We seek the share of Al replaced by Ga for which the calculated lattice parameter c of SrAlSiH (P3m1) equals 4.9003 Å within 0.0030 Å. All runs use PET-OMat-S in UPET 0.3.1. The admissible settings are 0, 25, 50, 75 and 100 %, and no values between them are computed.

Starting at 75 %, the calculation gives 4.9388 Å.

The value is above the target. Since a single point gives no direction, a second run follows at 25 %. It gives 4.9075 Å.

Continuing in the same direction, the next run is at 0 %, giving 4.8990 Å.

This is within the tolerance, so the search ends.

If the runs are interpolated, the setting that gives exactly 4.9003 Å is about 3.8 %.